Using PBEsol in the unnamed code, we calculate the maximum zone-centre phonon frequency without LO shift of 14 crystals of three elements in sequence until one reaches 581.8 cm⁻¹ within 30.0 cm⁻¹. The candidates and their volume per atom, as obtained in earlier calculations, are:

| candidate | volume per atom (Å³) |
|---|---|
| ZrSiO4 (I4_1/amd) | 10.90 |
| ZrSnO3 (P4mm) | 14.24 |
| HfRu2Si2 (I4/mmm) | 15.17 |
| HfWN (P3m1) | 13.39 |
| ZrHfO4 (P-4m2) | 11.02 |
| ZnPd5Se (P4/mmm) | 15.23 |
| Sc4BN5 (C2/m) | 10.23 |
| TiTaW2 (P4/mmm) | 16.06 |
| HgAsSe2 (R-3m) | 22.27 |
| Mo2SbP (P-6m2) | 16.46 |
| TaNbAl6 (Cmmm) | 15.62 |
| Zr3Si3N8 (P-6) | 13.50 |
| InCu2Au (P-3m1) | 15.76 |
| Al6CuW (P4/mmm) | 14.85 |

Among crystals of three elements, previous calculations indicate that those with a larger volume per atom tend to have a lower maximum zone-centre phonon frequency without LO shift. The search uses this trend. First, ZrSiO4 is calculated, yielding 994.1 cm⁻¹. Since the value lies above the target, we choose InCu2Au, a crystal with a larger volume per atom (15.76 Å³). It returns 216.0 cm⁻¹. From a straight line through the latest two points, the target corresponds to a volume per atom of about 13.48 Å³. We calculate Zr3Si3N8 (13.50 Å³), the closest match, and obtain 949.9 cm⁻¹. Linear estimation gives a volume per atom of about 14.63 Å³ for the target. Among the candidates left, Al6CuW lies nearest at 14.85 Å³, and its result is 360.1 cm⁻¹. Drawing a straight line through the last two results suggests a volume per atom near 14.34 Å³. The nearest remaining candidate is ZrSnO3 (14.24 Å³), giving 587.8 cm⁻¹. This is the crystal sought, and the search ends after five runs.